Search over biaxial strain in the (0001) plane for a target mean nearest-neighbour distance of MgZrB2O6 (R-3)

I searched for the biaxial strain in the (0001) plane that gave MgZrB2O6 (R-3) a mean nearest-neighbour distance of 1.543 Å within 0.001 Å, calculating each setting with PBE in CP2K 2026.2. Runs were possible at -2.25, -1.5, -0.75 and 0 % and at no other settings.

At -0.75 %, the first result was 1.539 Å. Since stretching a crystal usually moves its atoms apart and the current value was too low, the next run went to 0 %. That run gave 1.543 Å. Since that was close enough to 1.543 Å, no further runs were needed.